**Searching crystals that contain carbon for a wanted formation energy**

Suppose we need a formation energy of -0.3222 eV/atom, within 0.0600 eV/atom, and have 10 crystals that contain carbon to choose from. Using PET-MAD-S 1.6 in UPET, we calculate the formation energy of one candidate after another.

Each candidate's volume per atom is known from earlier calculations and is shown below.

| candidate | structure | volume per atom (Å³) |
|---|---|---|
| Mo3Si5C8 | P3m1 | 11.2 |
| TiWCN | R3m | 10.1 |
| Ag6SeC | P-6m2 | 17.9 |
| Ge4Sn7C3 | R3m | 22.9 |
| GePb5C4 | R3m | 21.2 |
| V4C3 | Cmmm | 9.8 |
| Cu3SeC | Amm2 | 12.6 |
| Na6CS | P-6m2 | 21.0 |
| Hf2NbCN2 | Immm | 11.6 |
| SiC | wurtzite | 10.4 |

Earlier results show a rule for crystals that contain carbon: if the volume per atom is larger, the formation energy is mostly higher too. The choice follows this rule. We start with Cu3SeC. Its formation energy comes out as 0.5053 eV/atom. Since the value is too high, the next candidate has a smaller volume per atom: V4C3 with 9.8 Å³, giving -0.6563 eV/atom. Fitting a straight line to the last two points suggests a volume per atom of about 10.6 Å³. The candidate closest to that is SiC (10.4 Å³): -0.3315 eV/atom. That matches -0.3222 eV/atom closely enough, and we have found our crystal.